Runs with PBE+D3(BJ) in CP2K 2026.2 are used to locate the biaxial strain in the (010) plane at which the minimum direct gap of Al3GaO6 (Cm) equals 4.391 eV, within 0.020 eV. Structures: relaxed with PBEsol before these calculations. Runs can be set up at -4.5, -3, -1.5 and 0 %. Intermediate settings are not possible.

The first calculation, at 0 %, yields 4.143 eV. The starting setting was the end of the available range, and its value was too low. The search can move in one direction only. Next: −1.5 %, giving 4.294 eV. The last two runs, joined by a straight line, put the target near −2.5 %. At −3 %, the nearest setting, the result is 4.402 eV. That meets the target 4.391 eV within tolerance. Search stopped after three runs.